Selecting a crystal from the crystals that contain germanium by its minimum direct gap

Among 14 crystals that contain germanium, we searched for one with a minimum direct gap of 1.5 eV, within 0.1 eV, calculating one candidate at a time with VASP 6.6.1 at the G0W0@PBE level. Structural relaxation preceded these calculations and was done with r2SCAN+rVV10. The previously known mean atomic masses of the candidates are collected in the following table.

```
candidate          mean atomic mass (u)
Ge4Se3S (Pm)                         70
GeH2 (P2_12_12_1)                    25
GeICl (Pnma)                         78
GeS (Pnma)                           52
Ge4TeSe2S (Pm)                       76
Ge4Te2SeS (Pm)                       82
GeSn3Se4 (Pm)                        93
GeSe (Pnma)                          76
Ge2SeS (Pmn2_1)                      64
Ge2TeSe (P2_1/m)                     88
GeO (P4/nmm)                         44
Ge3PbSe4 (Pm)                        93
Ge2OF2 (C2/m)                        40
Ge2Sn2Se3S (Pm)                      81
```

Earlier results for crystals that contain germanium show that those with a higher mean atomic mass mostly have a smaller minimum direct gap. This guides the choice among the candidates.

The first candidate is Ge2Sn2Se3S, with a calculated minimum direct gap of 1.1 eV.

Being too low, this led us to a candidate with a lower mean atomic mass, namely Ge4TeSe2S (76 u), for which the calculation gives 1.1 eV.

With the result below the target, we turned to Ge4Se3S, whose mean atomic mass of 70 u is lower, and found 1.3 eV.

On a linear estimate from the two most recent results, the target corresponds to a mean atomic mass near 64 u. The closest remaining candidate is Ge2SeS, at 64 u. Its result is 1.4 eV.

This crystal is therefore the one that was looked for, and the search ends after four runs.